### Finding the share of Se replaced by Te at which Sb4Se3S3 (P2_1/m) reaches a target formation energy

For Sb4Se3S3 (P2_1/m), the question was which share of Se replaced by Te would bring the formation energy to −0.33 eV/atom, within 0.01 eV/atom. Runs with MACE-MPA-0+D3(BJ) in MACE were made to settle it. The available settings were 0, 16.7, 66.7, 83.3 and 100 %, and no calculations were made between or beyond them.

We began at 66.7 % and obtained −0.25 eV/atom. As the first value was too high and its trend unknown, a second run was made at 100 %, which gave −0.21 eV/atom. According to a straight line through the two latest points, the target lay near 0 %. A run at 0 %, as close to this as possible, gave −0.33 eV/atom. The result was close enough to −0.33 eV/atom, within the tolerance, and the search stopped here.